The strain along [0001] under uniaxial stress at which BaTiO3 (R3m) reaches a desired density

At which strain along [0001] under uniaxial stress does the density of BaTiO3 (R3m) reach 6.02 g/cm³, within 0.01 g/cm³? Calculations with PBEsol in GPAW 26.7.0 answer this. Each candidate setting must come from this list: -1.6, -0.8, 0, +0.8 and +1.6 %.

We start at 0 % and obtain 6.05 g/cm³. So far the result is too high, and physics points the way: stretching a crystal usually lowers its density. The search therefore tries +1.6 % and obtains 5.98 g/cm³. A straight line through the last two runs reaches the target at about +0.69 %. The nearest available setting is +0.8 %, and it gives 6.02 g/cm³. This one is within the tolerance, and the search finishes.